### Tuning the band gap of ZnBeTeSe (Pmm2) by biaxial strain in the (100) plane

I want to know at what biaxial strain in the (100) plane the band gap of ZnBeTeSe (Pmm2) comes to 2.039 eV, within 0.020 eV, and I determine this from HSE06@PBE calculations run in GPAW 26.7.0. Structural relaxation was done separately, with PBE+D3(BJ), before the calculations reported here. For this check, calculations are possible at 0, +1.2, +2.4 and +3.6 % only, and I cannot add intermediate settings.

At 0 % the result is 2.170 eV. The first run was at the end of the setting range, and its value was too high. With only one direction left, I moved to +1.2 %, which gave 2.046 eV. This value is acceptable, and I stopped the search.